# A target minimum direct gap among crystals of four elements

The task is to find which of 13 crystals of four elements has a minimum direct gap of 3.185 eV, within 0.100 eV. The minimum direct gap is calculated with PBEsol in Quantum ESPRESSO 7.5, one candidate at a time.

The following table gives, for each candidate, the mean nearest-neighbour distance obtained in earlier calculations.

```
candidate,mean nearest-neighbour distance (Å)
Si4GeSnO12 (C2),1.6466
YScIn2N4 (R3m),2.3065
Rb2InAgCl6 (Fm-3m),2.7545
Cd4TeSeS2 (P-4m2),2.5909
Li2H2SeO5 (P2_1),1.5140
YInSeS (R3m),2.8370
Ba3ZrTi2O9 (P4mm),2.1464
Sr2MgWO6 (Fm-3m),2.0977
Sr2HfGeO6 (Fm-3m),2.0857
NaSeCN (R3m),1.6914
Cs2KAlI6 (Fm-3m),3.0979
ZrHfSi2O8 (Amm2),1.8600
ZrHf2GeO8 (I-42m),1.9390
```

In earlier results for crystals of four elements, the crystals whose mean nearest-neighbour distance is larger mostly have a minimum direct gap that is smaller. This trend guides the choice.

First we calculate YInSeS, which gives 1.712 eV.

Too low. Following the rule of thumb, we choose YScIn2N4, whose mean nearest-neighbour distance of 2.3065 Å is smaller, and find 1.341 eV.

Against expectation, YScIn2N4 ends up further from the target. The mean nearest-neighbour distance is a guide, not a law, and the search continues. To bring the value up, we move to a smaller mean nearest-neighbour distance and take Si4GeSnO12, at 1.6466 Å. The calculation gives 3.783 eV.

A straight line through the last two results puts the target at a mean nearest-neighbour distance of about 1.8082 Å. Of the remaining candidates, ZrHfSi2O8 comes nearest, at 1.8600 Å, and it gives 3.126 eV.

This crystal is therefore the one we were looking for.